Calculations with SevenNet-0 in SevenNet are used to determine the biaxial strain in the (001) plane at which Co3NiSi8 (C2/m) attains an in-plane stress of 0.66 GPa, to within 0.07 GPa. It should be kept in mind that the available settings are restricted to -1, -0.5, +0.5 and +1 %, and no calculation can be performed between or beyond them.

Starting at -1 %, one obtains -0.66 GPa. It is known that more stretching needs more tensile stress. With the current value too low, this fixes the side on which the search must continue, and the run with -0.5 % returned -0.32 GPa. The last two runs, joined by a straight line, suggest that the target is reached at about +0.94 %. We therefore take +1 %, the nearest setting, and obtain 0.70 GPa. The result falls within the tolerance of the target, and the search is complete after three runs.